Our task is to find, among 10 crystals of space group P3m1, a crystal with a c-axis phonon-limited resistivity at 300 K of 11 μΩ cm, within 1 μΩ cm. Each candidate gets its own r2SCAN calculation in the unnamed plane-wave code.

The table below collects the Drude plasma energy of each candidate, as earlier calculations give it.

| candidate | Drude plasma energy (eV) |
|---|---|
| Ta2Nb2CN | 5.2 |
| NbW2CN2 | 4.3 |
| ZrWN | 5.1 |
| PdTeSe | 4.7 |
| HfNbN | 2.8 |
| In2Cu2Au | 6.9 |
| AlNiRh | 5.5 |
| In3NiAg | 5.3 |
| InAuPdSn | 7.1 |
| TaNbSi | 4.7 |

We lean on a trend from earlier results. In crystals of space group P3m1, the ones with a higher Drude plasma energy mostly show a lower c-axis phonon-limited resistivity at 300 K, and that tells us where to look. We begin with AlNiRh and get 17 μΩ cm. That is too high, so we pick a crystal with a higher Drude plasma energy: In2Cu2Au, at 6.9 eV, which gives 12 μΩ cm. That matches what we want, so this crystal is our answer.